Target: an ionisation energy of 5.88 eV, within 0.20 eV, among 10 films with (10-11) faces. Candidates are computed in turn with r2SCAN in VASP. The geometries used here were relaxed with PBE beforehand. The band gap of every candidate is known from earlier calculations and listed below.

| candidate | crystal structure | film | band gap (eV) |
|---|---|---|---|
| NaSbO3(10-11) | R-3 | 4.5 Å | 2.852 |
| BaCd2As2(10-11) | P-3m1 | 10.6 Å | 0.996 |
| GeO2(10-11) | P3_221 | 10.5 Å | 1.398 |
| Lu2O3(10-11) | P-3m1 | 10.9 Å | 0.210 |
| Li2HfN2(10-11) | P-3m1 | 10.0 Å | 1.468 |
| Rb2O(10-11) | R-3m | 18.2 Å | 0.483 |
| K3P(10-11) | P6_3/mmc | 8.9 Å | 0.182 |
| BaAg2S2(10-11) | P-3m1 | 13.5 Å | 1.255 |
| MgSiO3(10-11) | R-3 | 8.0 Å | 3.795 |
| C(10-11) | P6_3/mmc | 12.5 Å, H-capped | 2.631 |

The choice is guided by earlier results for films with (10-11) faces: a larger band gap has mostly come with a higher ionisation energy. C(10-11) comes first. Its ionisation energy is 3.08 eV. The result is too low. Next comes MgSiO3(10-11), whose band gap is larger (3.795 eV). It gives 5.77 eV. That matches the target of 5.88 eV, so this is the crystal sought, found after two runs.